At which biaxial strain in the (0001) plane does the effective hole mass of Si3N4 (P31c) reach 1.40 mₑ, within 0.01 mₑ? I ran PBE calculations in VASP to find out. The runs are limited to the following settings: -1, -0.5, 0, +0.5 and +1 %.

Starting at 0 % gives 1.42 mₑ.

That's too high, and one run doesn't show which way to go, so the next is at -0.5 %. It gives 1.45 mₑ.

The last two runs, joined by a straight line, hit the target at roughly +0.33 %. +0.5 % is the nearest setting I can use, and it gives 1.40 mₑ.

That is within the tolerance, so the search stops here.

Here are all the runs described above, in the order they were made.

\begin{tabular}{lr}
\hline
strain (\%) & hole mass (mₑ) \\
\hline
0 & 1.42 \\
-0.5 & 1.45 \\
0.5 & 1.40 \\
\hline
\end{tabular}